This section describes a search over 12 films with (110) faces. The target is a maximum atomic spin moment of 3.347 μB, with a tolerance of 0.100 μB, and each maximum atomic spin moment is computed with PBEsol in SIESTA 5.4.2, one candidate at a time. Before these calculations, the structures were relaxed with a different method, PBE. We start from results that are already available. Earlier calculations give the following values of density of states near the Fermi level for the candidates.

```
candidate          crystal structure                     film  DOS within 0.2 eV of the Fermi level (states/eV per atom)
Mn4Al6Co5Ni5(110)                  –  10 Å, Mn at the surface                                                      0.669
Co2PdPt(110)                    Pmmm                    6.5 Å                                                      1.201
MnInNi2(110)                 Heusler                    8.6 Å                                                      0.656
MnFeCoNi(110)                   P4mm                    8.2 Å                                                      0.704
Fe2CoNiB2(110)                  Fmm2                    5.4 Å                                                      0.809
Ni(110)                          fcc                    6.2 Å                                                      1.893
AlCoCu(110)             half-Heusler                    3.9 Å                                                      1.026
Al2CoPtRu2(110)                 P4mm                    8.2 Å                                                      1.016
Mn2ZnAl(110)                  P4/mmm                    7.7 Å                                                      0.875
Fe3Pd2Pt(110)                 P4/mmm                    5.8 Å                                                      0.927
NiPt(110)                          –  12 Å, Pt at the surface                                                      1.572
CoNiCu(110)                     I4mm                    5.3 Å                                                      1.291
```

In films with (110) faces, as earlier results show, the maximum atomic spin moment mostly decreases as the density of states near the Fermi level becomes higher. This served as our guide in the search. Our first candidate, MnInNi2(110), gives a maximum atomic spin moment of 4.059 μB. The result is above the target. We therefore pick Mn2ZnAl(110), whose density of states near the Fermi level is higher at 0.875 states/eV per atom, and obtain 3.416 μB. That matches the target of 3.347 μB, and the search stops after two runs.